At which biaxial strain in the (001) plane does the volume per atom of RuO4 (C2/c) reach 15.298 Å³, within 0.040 Å³? We answer this with rev-vdW-DF2 calculations in VASP 6.6.1. Keep in mind that runs exist for -1, 0, +1 and +2 % only.

Starting at +1 %, we obtain 15.540 Å³. At this point the result is too high, and stretching a crystal usually gives it more volume. The search therefore continues with -1 %, which yields 15.071 Å³. Drawing a straight line through the last two results, we expect the target at about 0.0 %. We run at the closest available setting, 0 %, and get 15.303 Å³. The result is within the tolerance, and the search is finished after three runs.